Our goal is a work function of 4.576 eV, within 0.020 eV, among 11 films that contain bismuth. We run PBEsol in VASP 6.6.1 on one candidate at a time. From earlier calculations we already know the mean nearest-neighbour distance of every candidate. The values are collected here:

| candidate | crystal structure | film | mean nearest-neighbour distance (Å) |
|---|---|---|---|
| Au3Sn8Bi4(001) | – | 10 Å, Bi at the surface | 2.8011 |
| InAu2SnBi2(11-20) | R3m | 7.1 Å | 2.8443 |
| LaBi(001) | rock salt | 13.1 Å | 3.2355 |
| AuPdSn6Bi2(001) | P2 | 11.7 Å | 2.7950 |
| Bi2Sb3(11-20) | – | 11 Å, Bi at the surface | 2.9127 |
| MnGaFeBi(100) | Pmn2_1 | 8.2 Å | 2.5039 |
| Tl2BiSbSe4(010) | C2/m | 6.3 Å | 2.9012 |
| GaNiIrBi(100) | Pmn2_1 | 5.9 Å | 2.4983 |
| InPb2Bi3(010) | – | 13 Å, In at the surface | 3.2561 |
| NaBi(110) | P4/mmm | 7.2 Å | 3.3731 |
| GaIn3Bi4(001) | I-42m | 14.7 Å | 2.9821 |

We can use a trend from earlier results here. For films that contain bismuth, those with a larger mean nearest-neighbour distance mostly have a smaller work function.

The search begins with MnGaFeBi(100). Its work function is 4.311 eV.

Since the result is too low, the next candidate should have a smaller mean nearest-neighbour distance. We take GaNiIrBi(100) (2.4983 Å) and get 4.568 eV.

That matches the target within the tolerance, and the search ends with this crystal.